# Identification of a crystal with a specified density among crystals that contain sulfur

A crystal with a density of 6.830 g/cm³, within a tolerance of 0.200 g/cm³, is sought among 12 crystals that contain sulfur. Calculations are performed one crystal at a time, with PBE in CP2K 2026.2.

For guidance, the mean atomic mass of every candidate, known in advance, is tabulated below.

| candidate | mean atomic mass (u) |
|---|---|
| YPS4 (I-4) | 41.35 |
| TiMoS5 (Pm) | 43.45 |
| ReMoC2S2 (P2/m) | 61.72 |
| Cu3BiS3 (R-3) | 70.83 |
| ZrSeSN2 (I-4m2) | 46.05 |
| BaPb3Se2S2 (R-3m) | 122.62 |
| TaNbS5 (Pmn2_1) | 62.02 |
| Sn4Te2SeS (Pmm2) | 105.13 |
| Hg5Se3S2 (I-4m2) | 130.40 |
| NbAu3Se2S2 (Cmm2) | 113.23 |
| Cd2SeS (P6_3mc) | 83.96 |
| KLuTeS (R3m) | 93.43 |

For crystals that contain sulfur, earlier results indicate that the density is mostly higher where the mean atomic mass is higher. The candidates are chosen on this basis.

A first calculation for YPS4 gave a density of 2.844 g/cm³. To bring the value up, the next pick had a higher mean atomic mass. It was BaPb3Se2S2, whose mean atomic mass was 122.62 u, and the result was 6.725 g/cm³. The target of 6.830 g/cm³ is thereby met within the tolerance, and this crystal is identified as the one sought.